# Searching crystals of space group Pm-3m that contain selenium for a chosen longitudinal speed of sound

The aim was to find, among 11 crystals of space group Pm-3m that contain selenium, one whose longitudinal speed of sound is 3.518 km/s to within 0.020 km/s, calculating candidates one after another with PBE in GPAW.

We already had the mean atomic mass of each candidate, listed here.

```
candidate	mean atomic mass (u)
CaPb3Se4	122.2
Ba4TeSe3	114.2
GePb3Se4	126.3
Ge3PbSe4	92.6
Ba4Se3O	100.3
Ba4Se3S	102.3
ScPb3Se4	122.8
CdPb3Se4	131.2
Pb4Se3S	137.2
Cd3PbSe4	107.5
Pb4SeS3	125.5
```

Earlier results for crystals of space group Pm-3m that contain selenium show that those with a higher mean atomic mass mostly have a lower longitudinal speed of sound, which guides the choice among these candidates.

Starting with Pb4Se3S, we obtain 3.276 km/s. The value is below the target, and the next candidate therefore has a lower mean atomic mass. For ScPb3Se4, with 122.8 u, the result is 3.326 km/s. Too low, so a lower mean atomic mass was needed next. Ba4TeSe3, with a mean atomic mass of 114.2 u, yields 3.516 km/s. The result falls within the tolerance, so this is the crystal the search was looking for.